The target is a formation energy of -3.072 eV/atom ± 0.100 eV/atom. Among 10 crystals that contain aluminium, candidates are calculated one by one using r2SCAN+rVV10 (unnamed code).

From earlier calculations, the candidates have the following volumes per atom:

```
candidate              volume per atom (Å³)
Mn6AlNi (Pm-3)                       14.238
ThAl2 (P6/mmm)                       23.278
Al2B4AsN5 (Cm)                       12.442
Al4Ga2Sb3N3 (P3m1)                   17.518
Al4B2Sb3N3 (P3m1)                    15.970
LaNbAlPbO6 (P4_2/mmc)                12.052
NbAlO4 (Pbcn)                         9.979
Al3As2P (Imm2)                       21.927
Al3GaSbN3 (P3m1)                     14.441
SrZrAl2O6 (P4/mmm)                    9.938
```

Candidates are ordered using a trend found earlier for crystals that contain aluminium, in which a larger volume per atom mostly goes with a higher formation energy.

1. The search starts with SrZrAl2O6: -3.304 eV/atom.
2. The result is too low. Next is a crystal with a larger volume per atom: NbAlO4, with 9.979 Å³. It gives -3.133 eV/atom.

The crystal therefore matches the target of -3.072 eV/atom within tolerance, after two runs.